At which biaxial strain in the (001) plane does the volume per atom of ZrTaCo4Si4 (Cmmm) reach 12.78 Å³, within 0.03 Å³? We answer this with PET-MAD-S 1.6 calculations in UPET 0.3.1. Only the settings -1.6, -0.8, 0, +0.8 and +1.6 % are available, so the search is limited to these values.

The first run, at 0 %, gives 12.93 Å³.

The current value is too high. From physics, stretching a crystal usually gives it more volume. That points us to −1.6 %, and the run gives 12.66 Å³.

A straight line through the last two runs reaches the target at about −0.89 %. The nearest available setting is −0.8 %, which gives 12.79 Å³.

The value lies within the tolerance of the target, so no further runs are needed.